## Selecting one of the crystals that contain selenium by its longitudinal speed of sound

We search 9 crystals that contain selenium for a longitudinal speed of sound of 3.28 km/s within 0.07 km/s. The longitudinal speed of sound of each candidate is calculated separately with Stillinger-Weber in LAMMPS 22 Jul 2025.

We list the mean nearest-neighbour distance of the candidates in the table below. The values are taken from earlier calculations.

\begin{tabular}{lr}
\hline
candidate & mean nearest-neighbour distance (Å) \\
\hline
Hg5SeS4 (R3m) & 2.5436 \\
Hg4Te2SeS (P-42m) & 2.6294 \\
Zn4TeSe2S (Pm) & 2.4350 \\
Cd6SeS5 (P-4m2) & 2.5371 \\
Hg2SeS (R3m) & 2.5608 \\
ZnHg5SeS5 (P2) & 2.4760 \\
Cd3SeS2 (P3m1) & 2.5390 \\
Hg4TeSeS2 (P3m1) & 2.5815 \\
ZnCd5SeS5 (P3m1) & 2.5026 \\
\hline
\end{tabular}

Among crystals that contain selenium, a larger mean nearest-neighbour distance mostly goes with a lower longitudinal speed of sound. This is known from earlier results. We use it to choose the next candidate.

For ZnHg5SeS5, the first candidate, the longitudinal speed of sound is 3.60 km/s.

This result is too high, so the next candidate should have a larger mean nearest-neighbour distance. It is ZnCd5SeS5, with a mean nearest-neighbour distance of 2.5026 Å, and gives 4.88 km/s.

The value for ZnCd5SeS5 went the wrong way. This shows that the mean nearest-neighbour distance is not the only factor. Since the value is too high, Hg4Te2SeS is taken next for its larger mean nearest-neighbour distance of 2.6294 Å. The result is 2.96 km/s.

The value lies below the target. The next choice is Hg2SeS, with a smaller mean nearest-neighbour distance of 2.5608 Å. It gives 3.31 km/s.

This crystal meets the target within the tolerance. The search is complete.